Which of 9 crystals of space group P4/mmm has a density of 8.594 g/cm³, within 0.300 g/cm³? The density is calculated with PBEsol in GPAW 26.7.0 for one candidate at a time. The search can draw on the mean atomic mass of each candidate, already known and given in the table below.

```
candidate,mean atomic mass (u)
Ga5PtW2,114
HfTi2NiSi4,56
HgPbTeS,142
LiSc,26
TiCu2Au,93
Al2CoIr,76
KLaSn2O6,51
Li6BiAs,41
NbFePb2O6,66
```

Among crystals of space group P4/mmm, a higher mean atomic mass has mostly gone together with a higher density in earlier results, and the choice of candidates follows this trend. The search starts with TiCu2Au, which gives 10.915 g/cm³. This is too high, so a crystal with a lower mean atomic mass comes next: NbFePb2O6, with a mean atomic mass of 66 u. It gives 8.832 g/cm³. This crystal is therefore the one sought, and the search ends.